## Screening crystals of space group P3m1 that contain sulfur for a target minimum direct gap

The task is to identify, among 16 crystals of space group P3m1 that contain sulfur, one with a minimum direct gap of 1.42 eV within 0.06 eV. Calculations with SCAN in GPAW are carried out for one candidate at a time. Structural relaxation had been carried out in advance with PBE, and the resulting geometries were used as given.

The table below gives the known mean atomic mass for every candidate.

| candidate | mean atomic mass (u) |
|---|---|
| Mg4TeSeS2 | 46.0 |
| Be3HgSeS3 | 50.3 |
| Cd3HgSe2S2 | 95.0 |
| Mg2TeS | 52.1 |
| Cd3HgSeS3 | 89.1 |
| Mg3CdSe2S2 | 50.9 |
| CaZn2HgS4 | 62.5 |
| Cd3SnSe2S2 | 84.8 |
| MgZn2HgS4 | 60.5 |
| MgCdSeS | 61.9 |
| ZnCd3Se2S2 | 78.1 |
| Mg3HgSeS3 | 56.1 |
| BeCd3Se2S2 | 71.0 |
| Zn2CdHgS4 | 71.5 |
| BeCdSeS | 58.1 |
| Zn2SeS | 60.4 |

For crystals of space group P3m1 that contain sulfur, a higher mean atomic mass has mostly been accompanied by a smaller minimum direct gap in earlier results. This relation is used to direct the search.

The first candidate is MgZn2HgS4, whose minimum direct gap comes out as 1.31 eV.

The result lies below the target. Accordingly, BeCdSeS was selected, whose mean atomic mass of 58.1 u is lower. Its calculation yielded 1.41 eV.

This identifies the crystal sought, and no further candidates need to be examined.